We want to find the number of layers at which HfS2 (CdI2 type) has a band gap of 1.27 eV, to within 0.01 eV, using PBE calculations in PySCF 2.15.1. All structures were first relaxed with PBE+D3(BJ) and then used as they were. Calculations are available only at the following settings: 1, 2, 3 and 4 layers.

We begin at 1 layer and obtain 1.34 eV. Starting at the limit of the range, the first run gave too high a value. The remaining settings all lie on one side of it. Of these, 3 layers comes next. Its run gives 1.23 eV.

The runs at 1 layer and 3 layers fall on either side of the target. A run at 2 layers, between the two, gives 1.27 eV. The result lies within the tolerance of the target value, so no further runs are needed.